### Locating a wanted formation energy among crystals that contain aluminium

The task is to find, among 12 crystals that contain aluminium, a crystal whose formation energy lies within 0.1000 eV/atom of -3.0110 eV/atom. Candidates are calculated one after the other with PBE+D3 in CP2K. For each candidate, the volume per atom is already known from earlier calculations and is given below.

| candidate | structure | volume per atom (Å³) |
|---|---|---|
| AlBSbN | P-6m2 | 18.13 |
| Al3Sb2As | I-4m2 | 27.50 |
| AlIn7AsN7 | Pm | 16.56 |
| AlInAsP | P3m1 | 24.52 |
| Al2SiO5 | Cmcm | 9.37 |
| Al4SbAs2P | P-42m | 24.05 |
| Al2SiO5 | P-1 | 9.33 |
| Al2SeS | R3m | 23.40 |
| AlGaIn2O6 | Cm | 11.95 |
| GaAlSb2 | R3m | 29.82 |
| LiAlTe2 | Amm2 | 26.24 |
| AlGa4InAs6 | C222 | 24.18 |

The search is guided by earlier results for crystals that contain aluminium, in which those with a larger volume per atom mostly also have a higher formation energy.

The first result is that of GaAlSb2: -0.1807 eV/atom. The result is too high. Turning to a smaller volume per atom, the next candidate is AlGaIn2O6 (11.95 Å³), which gives -1.8905 eV/atom. The result lies above the target. The next candidate therefore has a smaller volume per atom: Al2SiO5 (P-1), at 9.33 Å³, which gives -2.9517 eV/atom. This is the crystal sought, since its result meets the target of -3.0110 eV/atom.